The goal is a crystal with a minimum direct gap of 2.30 eV. A deviation of up to 0.10 eV is accepted. There are 12 crystals of space group P2_1/c to choose from. We calculate them one by one with PBE in GPAW 26.7.0. Earlier calculations give the formation energy of each candidate. The table lists these values.

```
candidate   formation energy (eV/atom)
BaMgTe4                        -0.8181
Na2ZnS2                        -1.0032
Na2ZnTe2                       -0.7361
HgSb4                           0.0566
YNbO4                          -3.1069
PbPSe3                         -0.3254
TaIrO4                         -1.6839
CsBSe3                         -0.5891
Rb2BaSrBr6                     -2.1117
NbAlO4                         -2.5577
Ge2O3                          -1.3262
SnSe2O6                        -1.0423
```

The choice follows a trend seen in earlier results for crystals of space group P2_1/c. Those with a higher formation energy mostly have a smaller minimum direct gap.

We start with SnSe2O6. The calculated minimum direct gap is 3.39 eV. Since the result is too high, HgSb4 comes next. Its formation energy of 0.0566 eV/atom is higher. The calculation gives 0.74 eV. A linear estimate from the last two results points to a formation energy near -0.5903 eV/atom. The closest remaining candidate is CsBSe3 (-0.5891 eV/atom). Its result is 1.72 eV. By a straight line through the last two results, the target needs a formation energy of about -0.9712 eV/atom. We pick Na2ZnS2, whose formation energy of -1.0032 eV/atom is closest. It gives 2.30 eV. This is the crystal that was sought.